### Matching a prescribed minimum direct gap within a set of crystals with the zinc-blende structure

One at a time, 14 crystals with the zinc-blende structure are calculated with PBE0 in PySCF 2.15.1 until one gives a minimum direct gap of 0.783 eV within 0.100 eV. Prior to these calculations, the geometries were relaxed using r2SCAN. Below, the candidates are listed with their known mean atomic mass.

```
candidate  mean atomic mass (u)
CuCl                         49
CdS                          72
CdTe                        120
GaP                          50
GaAs                         72
AgBr                         94
LiBr                         43
InSb                        118
AlAs                         51
BP                           21
InP                          73
AlP                          29
InI                         121
CdSe                         96
```

Among crystals with the zinc-blende structure, a higher mean atomic mass has mostly gone with a smaller minimum direct gap in earlier results. The choice of candidates follows this trend.

1. The first candidate, AlP, gives a minimum direct gap of 4.921 eV.
2. Next is InSb, whose mean atomic mass of 118 u is higher. Its result is 0.719 eV.

This crystal is the one sought, and the search ends after two runs.